### Adjusting strain along [0001] under uniaxial stress to reach a target density for MgAlAu2 (P6_3/mmc)

This search looks for the strain along [0001] under uniaxial stress at which the density of MgAlAu2 (P6_3/mmc) equals 10.187 g/cm³ within 0.009 g/cm³. Each run is a PBE calculation in the unnamed plane-wave code. The workflow only runs at a fixed set of settings, so I can choose among -3, -2, -1 and 0 % and no other values.

My first run is at 0 % and gives 10.065 g/cm³. At this point the result was too low. It is known that stretching a crystal usually lowers its density, so the next run used -2 % and gave 10.183 g/cm³. That is within the tolerance, so the search stops here.